Which of 9 point defects in crystals that contain tantalum has a substitution energy of 1.5 eV within 0.2 eV? Substitution energy is calculated one candidate at a time with r2SCAN in VASP. Earlier calculations give the change in volume per atom of each candidate:

| candidate | crystal structure | defect | change in volume (%) |
|---|---|---|---|
| TaNbRu6 | P4/mmm | Pd-doped, cell of 32 atoms | 0.13 |
| TaBiSN2 | P-6m2 | Cd-doped, cell of 30 atoms | -0.81 |
| TiTa2MoC2 | P3m1 | Nb-doped, cell of 24 atoms | 0.57 |
| TaNbCN | R-3m | Bi-doped, cell of 32 atoms | 2.82 |
| Ta3Au | Pm-3n | W-doped, cell of 32 atoms | -0.38 |
| Ti3TaSi4 | Pmmm | Sc-doped, cell of 32 atoms | 1.43 |
| Ta | bcc | Nb-doped, cell of 32 atoms | -0.02 |
| Ta6C2N | P312 | Se-doped, cell of 27 atoms | 4.31 |
| ScTaN2 | P6_3/mmc | O-doped, cell of 32 atoms | 0.14 |

For point defects in crystals that contain tantalum, earlier results link a larger change in volume per atom mostly to a higher substitution energy. The choice of candidates follows this.

First candidate: Pd-doped TaNbRu6, -0.4 eV. Since the target is undershot, the next candidate is Sc-doped Ti3TaSi4, whose change in volume per atom is larger at 1.43 %, and it returns 0.4 eV. A straight line through the last two results gives a change in volume per atom of about 3.22 %. The nearest candidate left, Bi-doped TaNbCN with 2.82 %, gives 7.0 eV. No match found. The wanted crystal should have a change in volume per atom from 1.43 % to 2.82 %, and none of the remaining candidates lies there. The nearest result was that of Sc-doped Ti3TaSi4, 0.4 eV.